At which pressure does the lattice parameter a of CaLaTi2O6 (Fm-3m) reach 7.8276 Å, within 0.0040 Å? Calculations with PBE in the unnamed code answer this. Only the settings 0, 1.5, 3, 4.5 and 6 GPa are available for the runs, so the answer has to be one of these.

We start at 3 GPa. The result is 7.7979 Å.
It is known that pressure usually shortens the lattice parameters. Since the value so far is too low, this points the search toward 1.5 GPa, and that setting gives 7.8185 Å.
The result improved without reaching the target. Continuing in the same direction to 0 GPa yields 7.8399 Å.
The closest result is the one for 1.5 GPa, at 7.8185 Å, but it is still outside the tolerance. The target of 7.8276 Å lies between the results for the neighbouring settings 0 GPa and 1.5 GPa, and a straight line between those two results reaches it at about 0.9 GPa.